Target: a minimum direct gap of 1.723 eV, within 0.050 eV. The candidates are 14 crystals that contain selenium. Their minimum direct gap is calculated one by one with r2SCAN in VASP. The crystal structures were relaxed beforehand with PBE+D3(BJ).

Known values of the mean atomic mass for the candidates are these.

| candidate | structure | mean atomic mass (u) |
|---|---|---|
| Al2SeS | R3m | 41 |
| W4Te3Se5 | P3m1 | 126 |
| MoTeSe | P6_3mc | 101 |
| GaIn2Se3 | C2/m | 89 |
| GaSe | P6_3/mmc | 74 |
| ZrSeS | R3m | 67 |
| WSe3 | P4/ncc | 105 |
| TaInSe2S2 | Pm | 86 |
| SbSeS | C2/m | 78 |
| BiSbSe3 | R3m | 114 |
| WSeS | P3m1 | 98 |
| Hf3Se2S4 | P-3m1 | 91 |
| TiSn3Se5S3 | P3m1 | 75 |
| In2TeSe | Cm | 109 |

Among crystals that contain selenium, a higher mean atomic mass mostly goes with a smaller minimum direct gap. Earlier results show this. The choice of candidate follows from it.

The search starts with BiSbSe3. The result is 0.150 eV.

Too low. The next pick is ZrSeS, whose mean atomic mass is lower, at 67 u. The result is 1.244 eV.

The last two results suggest, on a straight line, a mean atomic mass of about 46 u. The nearest candidate still open is Al2SeS (41 u). Its result is 2.820 eV.

The search ends without a match. The results so far and the search rule put the wanted mean atomic mass between 41 u and 67 u. No untried candidate falls in that range. The closest result came from ZrSeS, at 1.244 eV. The search took three runs.